# Tuning the phonon-limited electron mobility at 300 K along the stress of AlP (zinc blende) by strain along [111] under uniaxial stress

The task is to find the strain along [111] under uniaxial stress at which AlP (zinc blende) has a phonon-limited electron mobility at 300 K along the stress of 547.75 cm²/(V s), within 1.00 cm²/(V s). The runs use PBEsol in Quantum ESPRESSO 7.5. The mobility also draws on other calculations: HSE06 bands from VASP, and GGA electron–phonon couplings from Quantum ESPRESSO. Runs can be made only at -1, 0, +1 and +2 %. Settings in between cannot be run.

The search begins at 0 %, with a result of 526.04 cm²/(V s). The result is below the target. To find the direction, a second run is made at +2 %. Result: 550.47 cm²/(V s). The target falls between the runs at 0 % and +2 %. Next: +1 %, with 547.11 cm²/(V s). That meets the tolerance, and the search stops after three runs. The runs, interpolated, place exactly 547.75 cm²/(V s) near +1.19 %.